### Target effective hole mass: a search over crystals that contain aluminium

We searched 12 crystals that contain aluminium for an effective hole mass of 0.35 mₑ within 0.03 mₑ, calculating one candidate at a time with rSCAN in GPAW 26.7.0.

Earlier calculations give the band gap of each candidate:

```
candidate   structure  band gap (eV)
Al2GaInN4        P3m1           1.72
Al5GaAs6         Pmm2           1.77
Al3As2P        Cmc2_1           2.15
BaZrAl2O6       I-42m           3.42
ZnAl2SiAs4      I-42m           1.62
AlGa2As3        I-4m2           1.35
AlN          wurtzite           4.95
AlGa2As2P       I-4m2           1.78
AlGa3P4          P3m1           1.77
ScAl2GaN4        P3m1           3.42
AlB2As3         I-4m2           0.89
SrTiAl2O6         R32           2.16
```

For crystals that contain aluminium, earlier results mostly pair a larger band gap with a larger effective hole mass, and this guides the search. The first candidate is Al5GaAs6, with an effective hole mass of 0.24 mₑ. Below the target, hence Al3As2P next, whose band gap of 2.15 eV is larger. Result: 0.37 mₑ. The result is within tolerance, so this is the crystal sought, and the search ends after two runs.